Searching over share of Ge replaced by Sn for a target lattice parameter a in GeS (single layer)

Our question: at what share of Ge replaced by Sn does the lattice parameter a of GeS (single layer) reach 4.079 Å, within 0.020 Å? We answer it with PBE calculations in Quantum ESPRESSO. Runs are possible at 0, 25, 50, 75 and 100 %, and at no other setting.

First try: 75 %. This gives 4.029 Å. Too low. We need a second point to see which way the value moves. At 25 % it is 3.791 Å. That moved us away from the target. We turn around and try 100 %. The result is 4.090 Å. The result lies within the tolerance. The search is over after three runs.